### Locating a target band gap within a set of crystals that contain tellurium

We sought which of 10 crystals that contain tellurium has a band gap of 0.24 eV, within 0.05 eV, calculating the band gap one candidate at a time with revPBE in GPAW 26.7.0. The crystal structures used in these calculations had previously been relaxed at the PBEsol level. The following table lists the mean atomic mass, already known, for each of the candidates.

| candidate | mean atomic mass (u) |
|---|---|
| Mg2Cd4Te5Se (Pmm2) | 101.27 |
| Cd2TeSe (R3m) | 107.85 |
| Hg8Te7S (Pmmm) | 158.12 |
| Hg2TeSe (P3m1) | 151.94 |
| Mg2HgTe3 (I-4m2) | 105.33 |
| Ta2NbTe6 (C2/m) | 135.60 |
| Sn8Te7S (Pmmm) | 117.18 |
| Cd4TeSe2S (Pmm2) | 95.91 |
| Zn8Cd2TeSeS8 (Pm) | 60.55 |
| Hg3Te2Se (P-3m1) | 155.99 |

For crystals that contain tellurium, earlier results indicate that the band gap is mostly smaller where the mean atomic mass is higher. We use this to guide the choice. The search starts with Hg8Te7S, which yields a band gap of 0.00 eV. As the result is too low, Ta2NbTe6 was taken next because of its lower mean atomic mass, 135.60 u, and it gives 0.00 eV. With the result below the target, we turned to Sn8Te7S, whose mean atomic mass of 117.18 u is lower, and found 0.00 eV. Being too low, this led us to a candidate with a lower mean atomic mass, namely Mg2Cd4Te5Se (101.27 u), for which the calculation gives 1.25 eV. A linear estimate from the last two results places the target near a mean atomic mass of 114.13 u. The closest remaining candidate is Cd2TeSe, with 107.85 u. It gives 0.37 eV. The search therefore concludes without finding a suitable crystal. According to the guiding rule and the values obtained so far, the mean atomic mass of the wanted crystal should lie between 107.85 u and 117.18 u, but every untried candidate lies outside this window. The nearest value, 0.37 eV, was found for Cd2TeSe.